We sought, among 10 crystals that contain oxygen, a crystal with a density of 4.4 g/cm³, within 0.2 g/cm³. The density was calculated for one candidate at a time with SevenNet-l3i5 in SevenNet 0.13.0. Known values of mean atomic mass for the candidates are collected in the table below.

```
candidate	structure	mean atomic mass (u)
CdFe5O8	F-43m	37
ZnSn3O4	Pm-3m	61
CdHgO2	P3m1	86
Hf3NbO8	C222	63
RbCOF3	P2_1/c	28
Mg4NbAlO8	I-4	25
Y2ScAlO6	P-6m2	35
BaSrZrHfO6	Pmmm	59
CsCu3O2	P-3m1	59
FeCO3	R-3c	23
```

Among crystals that contain oxygen, a higher mean atomic mass has in earlier results mostly gone with a higher density. The selection of candidates was guided accordingly.

The calculation for FeCO3, the first candidate, gives 3.8 g/cm³. This is too low, so a crystal with a higher mean atomic mass was chosen next: RbCOF3, with a mean atomic mass of 28 u. It gives 2.8 g/cm³. For RbCOF3, the value departs from the target instead of approaching it. The mean atomic mass alone therefore does not account for the trend. Since the result is too low, a candidate with a higher mean atomic mass was selected, namely CdFe5O8 (37 u), which gives 5.2 g/cm³. Joining the last two points by a straight line suggests a mean atomic mass of roughly 34 u. We therefore calculated Y2ScAlO6 (35 u), the closest of those left, obtaining 4.4 g/cm³. Its value matches the target of 4.4 g/cm³ within the tolerance, so this is the crystal being looked for.